Question for this entry: which of the 15 films that contain tellurium reaches an ionisation energy of 4.418 eV (within 0.040 eV)? Each candidate gets its own PBEsol calculation in the unnamed plane-wave code. I collected the mean nearest-neighbour distance of the candidates from earlier calculations:

| candidate | crystal structure | film | mean nearest-neighbour distance (Å) |
|---|---|---|---|
| Ge4Sn2Te3Se3(010) | Cm | 6.3 Å | 2.639 |
| Ge2SnTe2Se(010) | Cm | 8.3 Å | 2.715 |
| Zn4CdTe4Se(100) | Imm2 | 6.4 Å | 2.535 |
| Mg2CdHgTe4(11-20) | P3m1 | 6.9 Å | 2.749 |
| Sr5TeSe4(100) | I4/m | 9.9 Å | 3.004 |
| GeSnSb2Te5(010) | Cm | 6.1 Å | 2.776 |
| Hf2Ti2TeO7(100) | – | 12 Å, Te at the surface | 1.971 |
| SrCaTe2(110) | P4/mmm | 19.4 Å | 3.186 |
| Zn4HgTe2Se3(11-20) | R3m | 4.2 Å | 2.447 |
| Zn2Cd2TeS3(11-20) | P3m1 | 10.1 Å | 2.393 |
| WTeO6(10-10) | R-3 | 5.9 Å | 1.797 |
| Ag2HgSiTe4(100) | I-42m | 15.7 Å | 2.604 |
| Sc2GeTe3Se(010) | Imm2 | 14.5 Å | 2.712 |
| ZnBeTe2(110) | I-42d | 10.3 Å | 2.448 |
| Zn2Hg3Te4Se(11-20) | R3m | 4.4 Å | 2.589 |

Among films that contain tellurium, a larger mean nearest-neighbour distance has mostly gone with a lower ionisation energy in earlier results, so I let that guide the choice.

Candidate 1 is Hf2Ti2TeO7(100). Result: 5.143 eV.

That is too high, so next is a crystal with a larger mean nearest-neighbour distance: Zn4HgTe2Se3(11-20), at 2.447 Å. It gives 5.534 eV.

Against the rule of thumb, Zn4HgTe2Se3(11-20) took the result further from the target, which shows the mean nearest-neighbour distance is not all that matters. To bring the value down I chose GeSnSb2Te5(010), whose mean nearest-neighbour distance of 2.776 Å is larger. Its result is 4.405 eV.

That matches 4.418 eV within tolerance, so I have my crystal.